We look for the strain along [111] under uniaxial stress that brings the density of Ni (fcc) to 9.42 g/cm³. A deviation of 0.01 g/cm³ is allowed. The method is OFR2, in VASP 6.6.1. We can run the calculation at -1.5, -0.75, 0, +0.75 and +1.5 % only.

We begin at 0 % and get 9.38 g/cm³.

The value so far is too low. We know that stretching a crystal usually lowers its density. So the next setting is -0.75 %. It gives 9.42 g/cm³. This meets the target 9.42 g/cm³. No further runs are needed.